# Searching films that contain zinc for a set ionisation energy

Which of 14 films that contain zinc had an ionisation energy of 4.981 eV, within 0.080 eV? We calculated one candidate after another with PBE+D3(BJ) in CP2K 2026.2. The geometries used here came from an earlier relaxation with PBE.

From earlier calculations, the candidates had the following values of band gap:

| candidate | crystal structure | film | band gap (eV) |
|---|---|---|---|
| ZnHgSe2(11-20) | P3m1 | 8.5 Å | 1.194 |
| MgZnO2(11-20) | P3m1 | 6.6 Å | 2.221 |
| LiZnP(110) | – | 14 Å, Li at the surface | 1.187 |
| MgZn5O6(10-10) | P31m | 9.9 Å | 1.529 |
| Zn5TeSe2S2(100) | I-4m2 | 8.1 Å | 1.487 |
| Li5Zn7In2P7(110) | – | 14 Å, In at the surface | 0.848 |
| Mg3Zn2O5(010) | Immm | 6.4 Å | 2.312 |
| MgZn2O3(11-20) | P3m1 | 9.8 Å | 1.540 |
| Mg2ZnO3(001) | Immm | 4.5 Å | 0.404 |
| ZnCdTeSe(11-20) | P3m1 | 4.3 Å | 2.478 |
| Li5Zn7Cu2P7(110) | – | 14 Å, Cu at the surface | 0.558 |
| Mg3ZnO4(010) | C2/m | 4.5 Å | 0.470 |
| HgZnTe2(11-20) | R3m | 11.3 Å | 0.818 |
| Ba3Zn2As4(010) | C2/m | 4.5 Å | 0.384 |

For films that contain zinc, a larger band gap had mostly come with a higher ionisation energy in earlier results, so the search followed that trend.

First, MgZn5O6(10-10) was calculated and gave 6.319 eV. The value exceeded the target, so we moved to a smaller band gap and took Li5Zn7Cu2P7(110) (0.558 eV), which gave 4.828 eV. The linear estimate pointed to a band gap of about 0.658 eV. Among the remaining candidates, HgZnTe2(11-20) was nearest with 0.818 eV, and it gave 5.024 eV. This crystal was the one sought, which ended the search.